# Search over biaxial strain in the (100) plane for a target density in TiNbSi2Ge2 (C2)

We looked for the biaxial strain in the (100) plane at which TiNbSi2Ge2 (C2) has a density of 6.32 g/cm³, to within 0.02 g/cm³, using PBE in VASP. Runs were only possible at -1.6, -0.8, 0, +0.8 and +1.6 %.

We started at 0 %, which gave 6.16 g/cm³. Because stretching a crystal usually lowers its density and the last result was too low, the next setting followed directly: -0.8 %. Its run gave 6.24 g/cm³.

From a linear estimate through the last two runs, the target lay at about -1.60 %. We ran the nearest available setting, -1.6 %, and got 6.32 g/cm³. That met the target: -1.6 %, with 6.32 g/cm³, after three runs.